I search 16 crystals of space group R3m that contain carbon for a minimum direct gap of 2.1 eV, allowing 0.2 eV. One candidate at a time, I compute the minimum direct gap with PBEsol in the unnamed plane-wave code.

Here is the mean nearest-neighbour distance of each candidate as known from earlier calculations.

\begin{tabular}{lr}
\hline
candidate & mean nearest-neighbour distance (Å) \\
\hline
AuCSN & 1.5152 \\
HfSi4C5 & 1.9123 \\
CaSbCN & 1.7417 \\
Si4GeC5 & 1.8903 \\
TiSiC2 & 1.9273 \\
HfC & 2.1478 \\
Si4SnC5 & 1.8986 \\
CaAsCN & 1.6896 \\
HfSiC2 & 1.9633 \\
AgCSN & 1.5351 \\
Si2C3 & 1.7322 \\
CaPCN & 1.6562 \\
Si3CO8 & 1.4999 \\
Ti3CO8 & 1.6121 \\
LiCSN & 1.4781 \\
CuCSN & 1.4682 \\
\hline
\end{tabular}

Among crystals of space group R3m that contain carbon, a larger mean nearest-neighbour distance has mostly gone with a smaller minimum direct gap in earlier results, and this guides my choice. First I calculate HfSiC2: 1.2 eV. To bring the value up I need a smaller mean nearest-neighbour distance, so I calculate Si4GeC5 (1.8903 Å) and find 2.6 eV. A straight line through the last two results puts the target at a mean nearest-neighbour distance of about 1.9164 Å. Of the crystals left, HfSi4C5 comes nearest (1.9123 Å), and it gives 1.3 eV. Too low. I move to a smaller mean nearest-neighbour distance and choose Si4SnC5 (1.8986 Å), which gives 2.0 eV. With this I have found the crystal for the target of 2.1 eV after four runs.